# Identification of a crystal of prescribed formation energy among crystals that contain gallium

The task is to find, among 15 crystals that contain gallium, one whose formation energy equals -0.663 eV/atom within 0.040 eV/atom. Each candidate is calculated in turn with CP2K at the rev-vdW-DF2 level.

In the following table, the volume per atom known from earlier calculations is shown for each candidate.

| candidate | structure | volume per atom (Å³) |
|---|---|---|
| GaAg2 | P-62m | 17.12 |
| Ga2TeSe2 | R3m | 24.19 |
| YAlGaN3 | P2_1 | 13.05 |
| GaGeSbTe4 | R3m | 29.53 |
| GaIn3Sb4 | P-43m | 34.96 |
| GaAuS2 | I-42d | 21.60 |
| Li2GaIr | F-43m | 13.36 |
| Ga2SeS | P-6m2 | 23.66 |
| Ga3SbAs2 | Imm2 | 25.85 |
| Sc3GaSi | Pm-3m | 24.15 |
| GaBiTeSe2 | R3m | 28.07 |
| GaGe2SbTe5 | P3m1 | 29.55 |
| LiGaS2 | I-42d | 20.24 |
| Ca2GaSi | Amm2 | 25.01 |
| AlGa2AsN2 | C222_1 | 14.75 |

Earlier results for crystals that contain gallium show that a larger volume per atom mostly goes with a higher formation energy. This is used to guide the choice of candidates. Starting with YAlGaN3, the result is -1.294 eV/atom. Since the result is too low, a larger volume per atom is required. The candidate Ga2SeS (23.66 Å³) gives -0.673 eV/atom. The search is ended here, since this crystal is the one sought. It was found after two runs.